# Biaxial strain in the (001) plane as a control parameter for the basal-plane lattice thermal conductivity at 300 K of Be2C (antifluorite)

The biaxial strain in the (001) plane at which the basal-plane lattice thermal conductivity at 300 K of Be2C (antifluorite) reaches 148.29 W/(m K), within 4.00 W/(m K), was determined from PBEsol calculations performed with VASP 6.6.1. No runs are possible at settings other than -3, -1.5, +1.5 and +3 %.

A value of 94.53 W/(m K) resulted from the initial run at +1.5 %.

As the result fell short of the target and one run does not indicate the direction, a second calculation was performed at −3 %, yielding 148.91 W/(m K). This is within the tolerance, and the search was therefore ended.